Here's the question. We have 9 crystals of space group P6_3mc. Which one has an isotopically pure lattice thermal conductivity at 300 K of 1.97 W/(m K), within 0.40 W/(m K)? We calculate the isotopically pure lattice thermal conductivity at 300 K with r2SCAN in VASP 6.6.1, one candidate at a time.

For each candidate we already know the mean atomic mass. Here it is:

\begin{tabular}{lr}
\hline
candidate & mean atomic mass (u) \\
\hline
LiMgSb & 51 \\
LiBeSb & 46 \\
LiZnSb & 65 \\
CaAlPO & 29 \\
CaAlSbO & 51 \\
CaAlAsO & 39 \\
SiC & 20 \\
CaAlBiO & 73 \\
LiCdSb & 80 \\
\hline
\end{tabular}

In crystals of space group P6_3mc, earlier results link the two the other way round. A higher mean atomic mass mostly means a lower isotopically pure lattice thermal conductivity at 300 K. We let that steer the choice.

Start with LiMgSb. It comes out at 4.86 W/(m K). The value is too high, so we move to a higher mean atomic mass. We take LiZnSb (65 u) and get 2.19 W/(m K). Good. This is the crystal we wanted.